Screening crystals of three elements by degree of spin polarisation near the Fermi level

Goal: among 13 crystals of three elements, one with a degree of spin polarisation near the Fermi level of 60 %, within 4 %. Candidates run one by one with r2SCAN in VASP 6.6.1. Geometries come from an earlier relaxation with PBE. Candidates and their known mean atomic mass:

| candidate | mean atomic mass (u) |
|---|---|
| FePt2Ir (Heusler) | 160 |
| FeCO3 (R-3c) | 23 |
| VNiSi (half-Heusler) | 46 |
| Sr2MnO3 (Immm) | 46 |
| VCrO4 (Cmmm) | 28 |
| MnFeCo2 (P2/m) | 57 |
| Co2NCl (P3m1) | 42 |
| BaTi3O6 (P4/mmm) | 38 |
| CdNiSe2 (R3m) | 82 |
| NbVO4 (P-4m2) | 35 |
| CoNi2Cu2 (I4/mmm) | 61 |
| CoRuSi2 (P2_1) | 54 |
| LiCoO2 (P4/mmm) | 24 |

Earlier results for crystals of three elements show that those with a higher mean atomic mass mostly have a lower degree of spin polarisation near the Fermi level. This guides the choice. The first candidate, Co2NCl, gives 42 %. That is too low, so the next candidate has a lower mean atomic mass: FeCO3, with 23 u. It gives 100 %. The last two results, joined by a straight line, reach the target at a mean atomic mass of approximately 36 u. The next candidate is therefore NbVO4 (35 u), giving 72 %. By a straight line through the last two points, the target lies near 40 u in mean atomic mass. BaTi3O6 (38 u) is nearest and gives 57 %. This is the crystal sought, found after four runs.